## Protocol: the pressure needed for a target volume per atom of CuAg2Sn (P3m1)

At which pressure does the volume per atom of CuAg2Sn (P3m1) come to 17.20 Å³, within 0.06 Å³? I settle this with PBEsol calculations in VASP 6.6.1. The protocol allows runs at 0, 2, 4, 6 and 8 GPa and at no other settings.

I begin with a run at 6 GPa and obtain 16.63 Å³. So far the value is too low. It is known that pressure lowers the volume per atom. I therefore choose 2 GPa as the next setting and obtain 17.22 Å³. That meets the target of 17.20 Å³ within the tolerance, and the search ends after two runs.